Which pressure brings the density of Si3GeO8 (Pmmm) to 4.580 g/cm³ within 0.010 g/cm³? Runs with rigid-ion Morse in LAMMPS 22 Jul 2025 answer this. We can only run the calculations at 0, 5, 10 and 15 GPa.

Starting at 10 GPa yields 4.723 g/cm³. Because pressure raises the density, a result that is too high calls for a move toward 0 GPa. That run gives 4.577 g/cm³. That is close enough to 4.580 g/cm³. The search stops after two runs.